We look for the share of Cl replaced by H at which the volume per atom of LiCl (rock salt) reaches 8.040 Å³ within 0.400 Å³, and answer this with PET-OMAD-S calculations in UPET 0.3.1. Calculations are possible at 0, 25, 50, 75 and 100 % and at no intermediate or further settings.

The first run, at 75 %, gives 11.318 Å³. To find the direction from a value that is too high, we add a run at 25 %, which yields 15.027 Å³.

The result moves away from the target. A run on the other side, at 100 %, gives 7.800 Å³. This lies within the tolerance of the target, so the search ends.